The question here is at which biaxial strain in the (001) plane the minimum direct gap of AlGaO3 (C2/m) reaches 3.77 eV, within 0.02 eV. I answer it with calculations using AM05 in SIESTA 5.4.2. All structures had first been relaxed using PBEsol. Runs are possible only at the following settings: -3, -2, -1 and 0 %.

Starting at 0 %, the calculation gives 3.44 eV.

The starting point was the extreme setting, and the value it produced was too low. Because no setting lies further out, the remaining candidates are all on one side. Running -2 % gives 3.77 eV. The target of 3.77 eV is now met within the tolerance, so the search ends after two runs.